Among 9 crystals with the rutile structure that contain oxygen, one with a band gap of 1.92 eV within 0.20 eV is sought. Candidates are calculated one after the other with PBEsol using ABINIT. Prior to these calculations, the crystal structures were relaxed with PBE. The mean atomic mass of each candidate is already known and is listed in the following table.

| candidate | mean atomic mass (u) |
|---|---|
| SiO2 | 20.0 |
| IrO2 | 74.7 |
| NbO2 | 41.6 |
| GeO2 | 34.9 |
| TaO2 | 71.0 |
| HfO2 | 70.2 |
| SnO2 | 50.2 |
| TiO2 | 26.6 |
| WO2 | 71.9 |

In selecting candidates, use is made of the observation, based on earlier results for crystals with the rutile structure that contain oxygen, that a higher mean atomic mass is mostly associated with a smaller band gap.

Starting with NbO2, the calculated band gap is 0.00 eV.

Since the result falls short of the target, the next candidate is chosen with a lower mean atomic mass. This is SiO2, with a mean atomic mass of 20.0 u, and its calculation yields 5.02 eV.

Linear estimation from the two latest results indicates a mean atomic mass of about 33.3 u. Of those remaining, GeO2 (34.9 u) is the nearest, and it gives 1.14 eV.

Drawing a straight line through the two most recent results, the target corresponds to a mean atomic mass of roughly 31.9 u. Among the candidates left, TiO2, with 26.6 u, lies closest, and its calculation gives 1.81 eV.

With this result, the crystal sought has been found, the target of 1.92 eV having been met after four runs.